Tuning the density of CoNiPt2Si4 (Pm) through the pressure

For CoNiPt2Si4 (Pm), we look for the pressure that brings the density to 9.819 g/cm³, allowing a deviation of 0.010 g/cm³, and we do so by running PBEsol calculations in GPAW 26.7.0. The only settings at which we can run the calculation are 0, 1.5, 3 and 6 GPa.

Our first run is made at 0 GPa and returns 9.676 g/cm³. To correct a value that is too low, we use the fact that pressure raises the density. It points to 1.5 GPa as the next setting, for which we find 9.747 g/cm³.

A straight line through the last two runs reaches the target at about 3.0 GPa. The nearest available setting is 3 GPa, which gives 9.816 g/cm³. Since this is within the tolerance of the target, the search ends at this point.